**Finding the biaxial strain in the (010) plane at which HfCo2PdSi4 (Pm) reaches a target volume per atom**

Finding the biaxial strain in the (010) plane at which the volume per atom of HfCo2PdSi4 (Pm) is 13.935 Å³, within 0.008 Å³, took several PBE calculations in GPAW, which I describe below. Bear in mind that the calculations can be set up at -2.25, -1.5, -0.75 and 0 % and at no other settings.

The first run, at 0 %, gave 14.001 Å³. The value so far was too high, and since stretching a crystal usually gives it more volume, the next setting had to lie on the side that corrects this. I chose -1.5 %, which gave 13.881 Å³.

Drawing a straight line through the last two results puts the target at roughly -0.82 %. The closest setting I could use was -0.75 %, and there the result was 13.930 Å³. Since this lies within the tolerance, the search was complete after three runs.